**Finding the share of Na replaced by Rb that gives NaBr (rock salt) a chosen longitudinal speed of sound**

We want to know at which share of Na replaced by Rb the longitudinal speed of sound of NaBr (rock salt) comes to 2.75 km/s, allowing a deviation of 0.04 km/s. Calculations with PBEsol in Quantum ESPRESSO give the answer. The set of allowed settings is limited to 0, 25, 75 and 100 %.

The first run, at 100 %, gives 2.60 km/s. The first run was made at an extreme setting, and the result was below the target. This leaves settings on one side only. We therefore try 25 % next and obtain 3.11 km/s. Following a straight line through the last two points, the target should lie near 78 %. So the next run is at 75 %, the closest setting, and gives 2.74 km/s. This is within the tolerance, so the search ends after three runs.